We want the biaxial strain in its plane at which Bi2BrClO2 (single layer) has an ionisation energy of 7.567 eV. A deviation of up to 0.010 eV is acceptable. The calculations use r2SCAN in VASP. Only the settings -2, -1, 0, +1 and +2 % are open to us.

We begin at 0 %. The result is 7.624 eV. This value is too high. One run does not show which way to go. So a second run is made at +1 %, and it gives 7.678 eV. A straight line through the last two runs reaches the target at about -1.1 %. The nearest available setting is -1 %. It gives 7.564 eV. That result is close enough to the target of 7.567 eV. The search stops here.